Finding the biaxial strain in the (11-20) plane that gives InCuO2 (R-3m) a desired maximum zone-centre phonon frequency without LO shift

We next determine the biaxial strain in the (11-20) plane that gives InCuO2 (R-3m) a maximum zone-centre phonon frequency without LO shift of 643 cm⁻¹, within 2 cm⁻¹, through a series of PBEsol calculations in the unnamed code. Runs are available at 0, +0.75, +1.5 and +2.25 % and at no other settings.

At +2.25 %, the starting point, the result is 617 cm⁻¹. Because the first run was already at a limit of the range and came out too low, the remaining choices all fall on one side. +1.5 % was next in line and produced 630 cm⁻¹. From a straight line through the last pair of results, the target should be reached near +0.75 %. The nearest setting available to us is +0.75 %, and it yields 643 cm⁻¹. This meets the target of 643 cm⁻¹ within the tolerance, which concludes the search.